This search looks for the biaxial strain in the (001) plane giving ZnCd2Te2S (Imm2) a strain normal to the plane of 2.85 %, with a tolerance of 0.30 %. Each run is an LDA calculation in VASP. Runs can only be done at -2, -1, +1 and +2 %. Nothing in between is available.

Starting at -1 %, the result is 1.35 %.

Because a crystal that is stretched in a plane usually gets thinner across it, and the current value is too low, -2 % is the setting to try next. It gives 2.69 %. That is near enough to 2.85 %. Search finished after two runs.